I want to find, among 15 crystals that contain arsenic, one with a density of 4.779 g/cm³, within 0.200 g/cm³. I compute the candidates one after another with LDA in SIESTA.

The table lists the known mean atomic mass of each candidate.

\begin{tabular}{lrr}
\hline
candidate & structure & mean atomic mass (u) \\
\hline
AlGaSbAs & I2\_12\_12\_1 & 73.3 \\
Al2Ga2As3P & Pm & 56.1 \\
Al4As3P & P-43m & 45.5 \\
Al3Ga2As3P2 & R3m & 50.7 \\
SrPdAs & P6\_3/mmc & 89.7 \\
SbAsTe2S & C2/m & 96.8 \\
Ga3InAs4 & Amm2 & 78.0 \\
AlGa3As2P2 & Cm & 56.0 \\
Al3GaIn2As6 & Cm & 69.2 \\
MgCd2AsP & P3m1 & 71.0 \\
CoAs2 & Pnnm & 69.6 \\
As4Te3S3 & R3m & 77.9 \\
SrIrAs & P6\_3/mmc & 118.3 \\
In5Sb4As & R3m & 113.6 \\
Ga4InSb3As2 & R3m & 90.9 \\
\hline
\end{tabular}

I guide the choice by a trend seen in earlier results for crystals that contain arsenic: those with a higher mean atomic mass mostly have a higher density. Run 1: CoAs2, with a density of 7.722 g/cm³. With the result above the target, I go to a lower mean atomic mass and calculate Al3Ga2As3P2 (50.7 u). It gives 3.921 g/cm³. A straight line through the last two results puts the target at a mean atomic mass of about 55.0 u. Among the remaining candidates, AlGa3As2P2 comes nearest (56.0 u). It gives 4.371 g/cm³. Linear estimate from the last two results: the target at a mean atomic mass near 60.8 u. The closest remaining candidate is Al2Ga2As3P, with 56.1 u, and it yields 4.259 g/cm³. The result for Al2Ga2As3P went against the expected direction, so the mean atomic mass is not all that matters. I carry on with the search. Since the result falls short of the target, I choose Al3GaIn2As6, with a higher mean atomic mass of 69.2 u. It yields 4.771 g/cm³. With this crystal the target is met, and I end the search after five runs.